We ask at which strain along [010] under uniaxial stress the mean nearest-neighbour distance of Al5GaAs6 (Pmm2) reaches 2.4612 Å, within 0.0004 Å, and answer this with calculations using PBEsol in GPAW. Runs are available at -1, 0, +1 and +2 % and at no other settings.

We begin at +2 % and obtain 2.4628 Å.

The search now has a value that is too high. Because stretching a crystal usually moves its atoms apart, it turns to 0 %, and this run produces 2.4610 Å.

This is within the tolerance of the target value, so the search ends.